### Matching a desired mean nearest-neighbour distance within a set of crystals that contain hafnium

We look for a crystal among 11 crystals that contain hafnium whose mean nearest-neighbour distance is 2.2139 Å, to within 0.0200 Å. Each candidate is calculated in turn with SevenNet-0, using SevenNet 0.13.0.

To guide the choice, the table below gives the known mean atomic mass of every candidate.

```
candidate     structure  mean atomic mass (u)
ZrHfCo4Ni4         Cmmm                    74
HfTiIn2Si2        P-3m1                    85
HfSi2SnO8            C2                    40
Hf2Ti2NbC2N3       Imm2                    61
Zr2HfTiO8            Cm                    45
HfTiSe4          P2_1/m                    90
HfTiCrN3           Imm2                    53
Hf3Fe3Ge2Pb       P-62m                   117
SrLa2Hf3O9        P-3m1                    70
HfTi3NbN5           R3m                    49
Sr2HfTiO6          Pmm2                    50
```

In earlier results for crystals that contain hafnium, crystals with a higher mean atomic mass were mostly found to have a larger mean nearest-neighbour distance. This is taken into account when selecting the next candidate.

Starting with HfTi3NbN5, we obtain a mean nearest-neighbour distance of 2.1604 Å.

This is too low, so a crystal with a higher mean atomic mass is next: HfTiCrN3, whose mean atomic mass is 53 u. It gives 2.0872 Å.

Against expectation, the result for HfTiCrN3 is further off. The mean atomic mass is only a rough guide, and the search proceeds. To bring the value up, we go to a higher mean atomic mass. The candidate Hf2Ti2NbC2N3, at 61 u, gives 2.2004 Å.

Since this is within the tolerance of the target, no further crystals need to be examined.